Goal: find, among 13 crystals that contain selenium, a crystal whose minimum direct gap is within 0.050 eV of 1.508 eV. The minimum direct gap of each candidate is calculated separately with r2SCAN+D3(BJ) in GPAW. Before the property calculations, each structure was relaxed with PBE+D3(BJ).

The mean atomic mass of each candidate is already known and listed below.

```
candidate           mean atomic mass (u)
Al8Se7S (P3m1)                     50.04
SiSeS (P3m1)                       46.37
Al4Te2SeS (P3m1)                   59.27
GaInSe2 (C2/m)                     85.62
SnSeS (P2_1/m)                     76.58
Ga4Se3S (Pm)                       68.48
Ga3Se3N (P-62m)                    65.73
CaSe2 (I4/mmm)                     66.01
Ga6In2Se5S3 (P3m1)                 71.19
BiSbTeSe2 (R3m)                   123.26
Ga7InSe4S4 (Cm)                    65.44
In2SeS (P2_1/m)                    85.17
In2SeS (P-3m1)                     85.17
```

For crystals that contain selenium, earlier results indicate that the minimum direct gap is mostly smaller where the mean atomic mass is higher. The choice of candidates follows this trend.

The search begins with GaInSe2, which gives 1.164 eV. Too low. Next is Ga6In2Se5S3, whose mean atomic mass is lower at 71.19 u. Result: 1.200 eV. Below target, so the search moves to Al4Te2SeS, with a lower mean atomic mass (59.27 u), and obtains 1.711 eV. Joining the last two results by a straight line gives a mean atomic mass of roughly 64.01 u. Among those left, Ga7InSe4S4 is nearest at 65.44 u. It yields 1.532 eV. This crystal fits the requirement within the tolerance, which completes the search after four runs.